Here the pressure is varied until the volume per atom of H5C9SClO (P-1) lies within 0.100 Å³ of 10.633 Å³. Every run uses HSE06+D3 and the program VASP. It should be borne in mind that the computations are limited to 0, 1, 2, 3 and 4 GPa.

At 0 GPa the calculation gives 11.511 Å³.

As the current value is too high and pressure lowers the volume per atom, the search moves to 2 GPa. This gives 10.178 Å³.

Drawing a straight line through the two most recent results, we expect the target near 1.3 GPa. We therefore run at 1 GPa, the closest setting to hand, and obtain 10.680 Å³.

This is within the tolerance, so the search stops here.